I searched for the shear strain between [001] and [010] at which the mean nearest-neighbour distance of MnFeNi2 (Pmmm) is 2.4569 Å, give or take 0.0004 Å, using PBEsol in VASP. Runs are possible at 0, +1.12, +2.25 and +3.38 % and at no setting in between.

At 0 %, the first result was 2.4580 Å.

After the first result came back too high at an end of the range, the search could only go one way. +2.25 % was next in line and returned 2.4545 Å.

The last two runs, joined by a straight line, point to roughly +0.7 %. I used +1.12 %, the closest available, and it gave 2.4568 Å.

With that, the target of 2.4569 Å is met within the tolerance, and the search is done.